**Pressure as a handle on the mean nearest-neighbour distance of Al2O3 (R-3c)**

Using rigid-ion Morse in LAMMPS 22 Jul 2025, we vary the pressure for Al2O3 (R-3c) until its mean nearest-neighbour distance comes to 1.793 Å, within 0.002 Å. The set of possible settings is limited to 0, 5, 10, 15 and 20 GPa.

Our first run is at 0 GPa. It yields 1.816 Å. Because pressure usually brings the atoms closer together, a value that is too high calls for 10 GPa next. This run gives 1.798 Å.

A linear estimate from the last two runs puts the target near 12.8 GPa. We run at 15 GPa, the closest setting available, and get 1.789 Å. The target of 1.793 Å lies between the results for 10 GPa and 15 GPa, which are neighbours among the available settings. Neither is within the tolerance, so the search ends without a match. 15 GPa comes closest, at 1.789 Å, and linear interpolation puts the target near 12.8 GPa.